This search uses PBEsol in Quantum ESPRESSO 7.5 to find the biaxial strain in the (0001) plane at which Zr2Ti5C3N4 (R3m) reaches a volume per atom of 10.51 Å³ within 0.03 Å³. The calculations can only be run at the following settings: -1.2, 0, +1.2 and +2.4 %.

We begin at 0 % and obtain 10.32 Å³.

The result so far is too low. Since stretching a crystal usually gives it more volume, the next setting should lie on the side that corrects this, so we ran +1.2 %, which gave 10.49 Å³. That is close enough to the target of 10.51 Å³, and no further runs were needed. In total the search took two runs.